### Finding a crystal with a given electron affinity among films with (11-20) faces

Which of 15 films with (11-20) faces has an electron affinity of 4.034 eV, within 0.100 eV? We calculate the electron affinity one candidate at a time with revTPSS in VASP. Structural relaxation was done separately, with PBEsol.

For each candidate, the band gap from earlier calculations is as follows.

```
candidate           crystal structure                    film  band gap (eV)
SnPbSeS(11-20)                    R3m                   6.3 Å            0.3
AlGaInSb3(11-20)                 P3m1                   8.9 Å            0.7
ZnS(11-20)                   wurtzite                  11.3 Å            2.8
CsRbH2(11-20)                    R-3m                  10.7 Å            2.5
Ga2In2Sb3As(11-20)                  –  9 Å, As at the surface            1.1
Na4HgP2(11-20)                   R-3m                   7.5 Å            0.7
KMgAs(11-20)                   P6_3mc                   4.5 Å            1.2
Zn2SeS(11-20)                    P3m1                   7.8 Å            2.7
GaInAs2(11-20)                    R3m                   8.3 Å            1.1
GaInSb2(11-20)                      –  9 Å, Sb at the surface            1.0
MgHgTeSe(11-20)                  P3m1                   4.4 Å            2.3
Zn3Cd2Se2S3(11-20)                R3m                   6.0 Å            2.3
GeSn2Te2Se(11-20)                P3m1                   8.5 Å            0.6
Y2O3(11-20)                     P-3m1                   7.3 Å            2.9
Ga5As2P3(11-20)                   R3m                   3.9 Å            1.7
```

Earlier results for films with (11-20) faces show that those with a larger band gap mostly have a smaller electron affinity. This guides the choice of candidates.

Starting from Ga5As2P3(11-20), the calculated electron affinity is 3.678 eV.

With the result too low, we turn to KMgAs(11-20), which has a smaller band gap (1.2 eV). Result: 1.730 eV.

The rule of thumb fails for KMgAs(11-20), whose result moved away from the target. Band gap is not everything, so we keep going. With the result too low, we turn to GeSn2Te2Se(11-20), which has a smaller band gap (0.6 eV). Result: 4.000 eV.

With this result, the crystal that was looked for is found after three runs.